# Formation energy of ZrSnSe3S (single layer) as a function of share of Se replaced by Te

Target: a formation energy of -0.71 eV/atom for ZrSnSe3S (single layer), to within 0.01 eV/atom. Variable: share of Se replaced by Te. Calculations: LDA, VASP. Calculations are available only at 0, 33.3, 66.7 and 100 %.

An initial calculation at 0 % gives -0.78 eV/atom.

The value from the first run, taken at the outermost setting, was too low. This left one side of the range open, and 33.3 % was tried next, with the result -0.71 eV/atom. This meets the target within the tolerance. No further runs were made.